To find a crystal with a band gap of 7.748 eV (tolerance 0.200 eV) among 12 crystals of space group Pnma, we calculated candidates individually with HSE06+D3 in VASP 6.6.1. For each candidate, the table below lists the mean nearest-neighbour distance from earlier calculations.

| candidate | mean nearest-neighbour distance (Å) |
|---|---|
| CO2 | 1.16 |
| N2O | 1.15 |
| HgSe | 2.48 |
| PbH3F | 1.84 |
| As2Se3 | 2.41 |
| HgO | 2.03 |
| TeH4CN2 | 1.19 |
| Te2C | 1.90 |
| HgS | 2.36 |
| Sb2Se3 | 2.62 |
| HgCl2 | 2.29 |
| H4SeCN2 | 1.16 |

Guided by earlier results for crystals of space group Pnma, candidates were chosen on the basis that a larger mean nearest-neighbour distance mostly goes with a smaller band gap among them. We began with HgSe, whose band gap comes out as 2.054 eV. The result falls short of the target. Moving to a smaller mean nearest-neighbour distance, we calculated N2O (1.15 Å) and obtained 7.613 eV. The search among crystals stopped here, with the sought crystal identified after two runs.